The aim is to find the pressure at which TiS2 (Fd-3m) has a change in volume per atom of −9.4 %, to within 0.4 %. Each trial setting is calculated with PBE using SIESTA 5.4.2. Runs are available at 2, 4, 6 and 8 GPa and at no other settings.

A first calculation at 2 GPa returns −3.8 %. With the first run at a limit of the range and its value too high, the remaining choices all lie on one side. The run at 4 GPa yields −6.9 %.

Drawing a straight line through the last two points puts the target near 5.6 GPa. We run the closest available setting, 6 GPa, and obtain −9.5 %. With this result inside the tolerance, we stop after three runs.

Below is a summary of all runs described in this section, in the order in which they were carried out.

| pressure (GPa) | change in volume (%) |
|---|---|
| 2 | −3.8 |
| 4 | −6.9 |
| 6 | −9.5 |